This example shows how to search for the pressure that brings the lattice parameter a of MnPd (C2/m) to 4.5267 Å, within 0.0050 Å. Each run is a PBEsol calculation in VASP. Each calculation has to use one of the settings listed here: 0, 3, 6 and 12 GPa.

A first run at 0 GPa returns 4.5839 Å. With the value currently too high, we can use the fact that pressure usually shortens the lattice parameters. This points us to 6 GPa, which gives 4.5274 Å. This is near enough to 4.5267 Å, so we stop after two runs.